Our question concerns ZrHf2Se6 (P-31m): which pressure yields a maximum zone-centre phonon frequency without LO shift of 238.12 cm⁻¹ within 1.00 cm⁻¹? We proceed by running PET-MAD-S 1.6+D3(BJ) calculations in UPET. Since calculations could be done at 0, 1.5, 3 and 6 GPa only, the question must be answered among these values.

Starting at 1.5 GPa, we find 241.09 cm⁻¹.

The result lies above the target, and the direction is not yet known, so we add a run at 6 GPa. It gives 255.09 cm⁻¹.

A straight line through the last two runs reaches the target at about 0.5 GPa. The nearest available setting is 0 GPa, which gives 233.82 cm⁻¹.

No available setting meets the tolerance. The neighbouring settings 0 GPa and 1.5 GPa bracket 238.12 cm⁻¹, yet both miss it. 1.5 GPa comes closest, with 241.09 cm⁻¹, and linear interpolation puts the target at roughly 0.9 GPa.